Task: find the share of Ga replaced by Al at which the longitudinal speed of sound of GaAs (zinc blende) reaches 5.838 km/s, within 0.050 km/s. Calculations with PBEsol in VASP 6.6.1 answer this. At 0, 25, 50, 75 and 100 % a run is possible, and at no other setting.

The first run, at 25 %, gives 5.080 km/s.

The value falls short of the target. To find the direction, a second run is made at 50 %. Result: 5.292 km/s.

The last step went the right way but not far enough. Next comes 100 %, further on. It gives 5.819 km/s.

Close enough to 5.838 km/s. The search stops after three runs.